**A target estimated Vickers hardness among crystals that contain germanium**

Question: which of 11 crystals that contain germanium has an estimated Vickers hardness of 16.8 GPa, within 0.5 GPa? The estimated Vickers hardness is calculated with PET-OMat-S in UPET, one candidate at a time. From earlier calculations, the candidates have the following bulk moduli:

```
candidate  structure  bulk modulus (GPa)
Si4GeC3        P-43m               155.2
Si2Ge       I4_1/amd                76.1
Si4GeSn         Imm2                69.9
SiGe3Sn6          Pm                41.9
Ge7Sn3          Imm2                48.4
Si3GeC2       C222_1               145.3
Si5Ge7          P3m1                69.2
SiGe4Sn3       P-43m                50.4
GeSn3C2         Imm2                81.4
SiGe            C2/m                71.8
Si4GeSn3       P-43m                56.1
```

For crystals that contain germanium, earlier results suggest that the estimated Vickers hardness is mostly higher where the bulk modulus is higher, so the choice follows the bulk modulus. The first candidate, Si2Ge, gives 8.4 GPa. The result is too low. Next comes Si4GeC3, whose bulk modulus is higher (155.2 GPa). It gives 17.1 GPa. This crystal is the one the search was looking for.